The aim is to find a crystal among 14 crystals that contain copper whose net spin moment per atom is 0.43 μB, accurate to 0.03 μB. Candidates are run one at a time with r2SCAN in GPAW. The table below lists the mean nearest-neighbour distance for each candidate, taken from earlier calculations.

| candidate | mean nearest-neighbour distance (Å) |
|---|---|
| CoCu2PbSe4 (I-42m) | 2.4330 |
| FeCu2SnS4 (I-42m) | 2.3236 |
| SrMnCuAs2 (I-4m2) | 2.6604 |
| CrCuS2 (R3m) | 2.2863 |
| CoCu2 (fluorite) | 2.3945 |
| MnAlCu2 (Heusler) | 2.5661 |
| Ti2Cr2CuAgS8 (Imm2) | 2.3610 |
| CoCuRhIr (P3m1) | 2.5832 |
| CoCu3 (P6_3/mmc) | 2.5255 |
| TiCuMo (half-Heusler) | 2.5943 |
| CuClF (half-Heusler) | 2.4063 |
| MnCu2SnTe4 (I-42m) | 2.6262 |
| AlCuRu (Imma) | 2.4889 |
| Na2CuF4 (P2_1/c) | 2.0224 |

In earlier work on crystals that contain copper, the net spin moment per atom has generally been larger where the mean nearest-neighbour distance is larger, so we pick candidates with that in mind.

1. A first calculation, for CuClF, yields a net spin moment per atom of 0.33 μB.
2. Since the value is too low, a crystal with a larger mean nearest-neighbour distance comes next. That is AlCuRu, at 2.4889 Å, and it yields 0.32 μB.
3. The result for AlCuRu has moved away from the target, against the rule of thumb, so the mean nearest-neighbour distance is clearly not all that counts. The search continues. Since the value is too low, a crystal with a larger mean nearest-neighbour distance comes next. That is MnAlCu2, at 2.5661 Å, and it yields 0.96 μB.
4. The last two results, taken on a straight line, reach the target at a mean nearest-neighbour distance of approximately 2.5022 Å. The candidate closest to this value is CoCu3 (2.5255 Å), for which the result is 0.43 μB.

This is the crystal we were looking for, so the search ends here.